Goal: among 12 crystals of four elements, one with a Young's modulus of 79.76 GPa, within 8.00 GPa. Candidates run one by one with PET-OMat-S in UPET 0.3.1.

The volume per atom of each candidate is known from earlier calculations.

```
candidate	volume per atom (Å³)
BaSrAl2Pt2 (Pmm2)	26.4
HfTa2Nb2N5 (R3m)	11.1
La2Ga4NiPd (Amm2)	20.9
Fe2Co3Ni2Pt (Fmm2)	11.7
Zn4TeSeS2 (P-4m2)	23.2
Al3CoPtRu (P4mm)	13.3
Zn4Be2Se3S3 (Cm)	19.7
Ga2In3As3P2 (R3m)	26.1
Na3LiBr2Cl2 (Cmm2)	30.5
Al4CoNi2Ru (Pmmm)	12.3
Hf2CrMoN4 (P4mm)	10.7
Al2GaIn2P5 (C2)	22.9
```

Earlier results for crystals of four elements show that those with a larger volume per atom mostly have a lower Young's modulus. This guides the choice.

Run 1 is Na3LiBr2Cl2, with Young's modulus at 10.03 GPa.

The value lies below the target, and a candidate with a smaller volume per atom is taken: Ga2In3As3P2 (26.1 Å³), which gives 75.34 GPa.

This crystal lies within tolerance of the target, and the search is complete.